Finding the biaxial strain in the (001) plane that gives BiVO4 (I4_1/amd) the wanted volume per atom

The question is at which biaxial strain in the (001) plane the volume per atom of BiVO4 (I4_1/amd) reaches 14.953 Å³, within 0.050 Å³. We answer it with MACE-MPA-0 calculations in MACE. We can only run the calculation at a fixed set of settings, namely -2.4, -1.2, 0, +1.2 and +2.4 %.

The first run, at −2.4 %, gives 14.351 Å³.

The value so far is too low. We know that stretching a crystal usually gives it more volume, so the next setting should lie on the side that corrects this. That points to 0 %, which gives 14.809 Å³.

A straight line through the last two results hits the target at roughly +0.8 %. The nearest setting to that is +1.2 %, which gives 15.059 Å³.

The search stops with no setting found. The two neighbours 0 % and +1.2 % bracket the target, 14.953 Å³, but both results are outside the tolerance. We report +1.2 % as the closest, at 15.059 Å³, and note that a straight line between the two results reaches the target at about +0.7 %.